The target was a density of 8.4 g/cm³ for BaSr2Hf4PbO12 (I4/mmm), within 0.1 g/cm³, reached by varying the pressure. The calculations used PET-MAD-S 1.6+D3(BJ) in UPET 0.3.1. Runs were possible only at 0, 5, 10 and 15 GPa.

A first calculation at 15 GPa returned 9.1 g/cm³.

It is known that pressure raises the density. Because the current value was too high, 5 GPa was chosen next. It gave 8.7 g/cm³.

A straight line through the two latest runs gave about −2.5 GPa for the target, so the next run was at 0 GPa, the closest available. It gave 8.4 g/cm³.

The result fell inside the tolerance, so no further runs were made. The search took three runs.